### Screening crystals that contain silicon for a target effective electron mass

The task is to find which of 10 crystals that contain silicon has an effective electron mass of 0.40 mₑ, within 0.01 mₑ. We shall calculate the effective electron mass with LDA in ABINIT 10.8.3, taking one candidate after another.

Earlier calculations provide the following values of the minimum direct gap for the candidates.

| candidate | structure | minimum direct gap (eV) |
|---|---|---|
| SiC | zinc blende | 4.55 |
| SnSiO4 | F-43m | 3.11 |
| Si2SnPbO8 | Cmmm | 1.17 |
| HfSi2SnO8 | Cmmm | 3.09 |
| SiS2 | CdI2 type | 1.86 |
| Si2GeSnO8 | Cmmm | 2.89 |
| VCoSi | half-Heusler | 0.94 |
| MgSiS3 | R-3 | 1.76 |
| Si2CO6 | C2 | 6.48 |
| CaSiO3 | cubic perovskite | 5.55 |

We can use earlier results for crystals that contain silicon here: those with a larger minimum direct gap mostly have a larger effective electron mass, so this guides the choice.

The search starts with SiC, for which we obtain 0.29 mₑ. That is too low, so we pick a crystal with a larger minimum direct gap: Si2CO6, whose minimum direct gap is 6.48 eV. It gives 0.55 mₑ. A linear estimate from the last two results suggests a minimum direct gap of about 5.37 eV. Among those left, CaSiO3 is nearest at 5.55 eV. Its result is 0.42 mₑ. It is worth pausing to see why we stop here. The guiding rule, together with what we have calculated, tells us that minimum direct gap ought to lie between 4.55 eV and 5.55 eV. When we check the remaining candidates, none of them does. The best result we obtained was for CaSiO3, at 0.42 mₑ, after three runs in all.